## Finding a wanted elastic constant C44 among crystals of space group P-3m1

Calculations with SevenNet-l3i5 in SevenNet 0.13.0 are run on 14 crystals of space group P-3m1, one after the other, until one has an elastic constant C44 of 60.70 GPa within 4.00 GPa. The volume per atom of each candidate is known from earlier calculations:

```
candidate,volume per atom (Å³)
In2AuSb3,27.98
ZrCrN2,10.69
Rb2ZnCoCl6,26.59
BaSr2Ti3O9,12.56
Na3Ta2NbO9,12.72
Cs4NbPtF12,21.86
Cu3AuSn4,20.35
Ir2Si3,15.14
Al3Ni2Rh,12.66
SrCa2As2,31.17
TiTa2Co9,11.99
Al2Co9Ge,11.41
Cu5AuSn6,20.00
Al2Mo4CN,13.27
```

Earlier data on crystals of space group P-3m1 show a trend. A larger volume per atom mostly comes with a lower elastic constant C44.

We start with Cu3AuSn4, which gives 26.70 GPa. The result falls short of the target. We move to Ir2Si3, with a smaller volume per atom of 15.14 Å³, and get 37.41 GPa. This is too low. A crystal with a smaller volume per atom is next: ZrCrN2, with 10.69 Å³. It gives 60.97 GPa. This crystal is the one that was looked for.